Aim: among 14 crystals that contain cobalt, find one with a density of 10.8 g/cm³, within 0.3 g/cm³. Candidates are calculated one by one with r2SCAN in VASP 6.6.1. Known in advance for all candidates: the mean atomic mass.

\begin{tabular}{lrr}
\hline
candidate & structure & mean atomic mass (u) \\
\hline
CoNi & CsCl type & 58.8 \\
Ga4CoIr3 & Im-3m & 114.3 \\
TaCo3 & Cu3Au type & 89.4 \\
CoNi3Si2Ge2 & Pmm2 & 54.6 \\
Na2CoF6 & Fm-3m & 24.3 \\
CoB & Pnma & 34.9 \\
CoNiPdSi6 & P3m1 & 43.6 \\
Fe3CoNiPt & P4mm & 80.0 \\
CoPd & Pmma & 82.7 \\
In2CoAg3O6 & C2/m & 59.0 \\
Nb3Co3Si2Ge & P-6 & 64.9 \\
Co9S8 & Fm-3m & 46.3 \\
Co7Pt & Fm-3m & 76.0 \\
Co2PBr & P-6m2 & 57.2 \\
\hline
\end{tabular}

Guide for the search: in crystals that contain cobalt, earlier results pair a higher mean atomic mass mostly with a higher density. For CoNi, calculated first, the result is 8.9 g/cm³. Since the value is below the target, Co7Pt follows, with its higher mean atomic mass of 76.0 u. It gives 10.9 g/cm³. Search complete after two runs: Co7Pt, with 10.9 g/cm³.